### Search among crystals of space group P4/mmm for a target longitudinal speed of sound

Sought: one of 14 crystals of space group P4/mmm with a longitudinal speed of sound of 3.61 km/s, within 0.20 km/s. Candidates are calculated one at a time with PET-OMAD-S in UPET. For all candidates the mean atomic mass is known and listed below.

```json
[
  {"candidate": "TiMoCN", "mean atomic mass (u)": 42},
  {"candidate": "Sc2CuRu", "mean atomic mass (u)": 64},
  {"candidate": "GeSnSe2", "mean atomic mass (u)": 87},
  {"candidate": "MgCdTeSe", "mean atomic mass (u)": 86},
  {"candidate": "Li2GaPb", "mean atomic mass (u)": 73},
  {"candidate": "Y2AsP", "mean atomic mass (u)": 71},
  {"candidate": "Ca2TeSe", "mean atomic mass (u)": 72},
  {"candidate": "Ca6BiPCl6", "mean atomic mass (u)": 50},
  {"candidate": "GeSnTe2", "mean atomic mass (u)": 112},
  {"candidate": "TiAl2Ru3", "mean atomic mass (u)": 68},
  {"candidate": "Cs2GaTlCl6", "mean atomic mass (u)": 75},
  {"candidate": "Hg2Pt", "mean atomic mass (u)": 199},
  {"candidate": "Ti2CN", "mean atomic mass (u)": 30},
  {"candidate": "TaNbRh6", "mean atomic mass (u)": 111}
]
```

For crystals of space group P4/mmm, earlier results link a higher mean atomic mass to a lower longitudinal speed of sound in most cases. The choice follows this rule.

MgCdTeSe is calculated first and gives 4.09 km/s. Too high. Next is a crystal with a higher mean atomic mass: GeSnSe2, at 87 u. It gives 4.04 km/s. This is too high, so the next candidate has a higher mean atomic mass: TaNbRh6, with 111 u. It gives 5.92 km/s. Against the rule of thumb, TaNbRh6 moved the result away from the target. The mean atomic mass does not decide alone. We are above the target, so we look for a higher mean atomic mass. The choice falls on Hg2Pt, with 199 u, which gives 3.02 km/s. The value lies below the target, so GeSnTe2 is chosen for its lower mean atomic mass, 112 u. It yields 3.54 km/s. The result is within the tolerance. This crystal is the one sought, found after five runs.